So here's the problem: of 13 crystals of space group Pmm2, which one has a maximum zone-centre phonon frequency without LO shift of 573.1 cm⁻¹, to within 20.0 cm⁻¹? We'll compute the maximum zone-centre phonon frequency without LO shift one candidate at a time, with PET-MAD-S 1.6 in UPET. Each candidate's volume per atom is already known from earlier calculations, and the table shows them.

| candidate | volume per atom (Å³) |
|---|---|
| ZnCdSeS | 23.916 |
| CaGeCS | 19.730 |
| Si5Ge2Sn5 | 26.405 |
| CsLaTeSe | 52.643 |
| GaIn3Sb3As | 31.705 |
| Ge7Pb | 25.173 |
| TaVP2 | 14.530 |
| NbW3C2N2 | 10.527 |
| Cu2AgPt | 14.065 |
| TaV3Si3Ge | 13.907 |
| TaMoN2 | 10.433 |
| CuAg5Sb2 | 18.711 |
| Ti3Mo5N8 | 9.929 |

Earlier results for crystals of space group Pmm2 show that those with a larger volume per atom mostly have a lower maximum zone-centre phonon frequency without LO shift. That gives us a way to choose the next candidate. The first candidate is Cu2AgPt, which gives 202.7 cm⁻¹. Too low. We go to a smaller volume per atom and take TaMoN2, whose volume per atom is 10.433 Å³. That gives 556.9 cm⁻¹. Since the result is within the tolerance of the target value, this is the crystal we wanted.